Which strain along [0001] under uniaxial stress gives AlGa3Sb4 (R3m) the right uniaxial stress

So, for AlGa3Sb4 (R3m): which strain along [0001] under uniaxial stress brings its uniaxial stress to 0.8 GPa, to within 0.2 GPa? We'll work it out with PET-OMat-S, using UPET. The runs are limited to -2, -1, +1 and +2 %, with nothing in between.

Starting at -2 %, we get -1.8 GPa.

So far the result is too low. The physics helps here: more stretching needs more tensile stress. Following that, we pick -1 %, which comes out at -0.9 GPa.

A straight line through the last two runs hits the target at about +0.9 %. The nearest setting we can use is +1 %, which gives 0.9 GPa.

So we're within the tolerance, and that ends the search.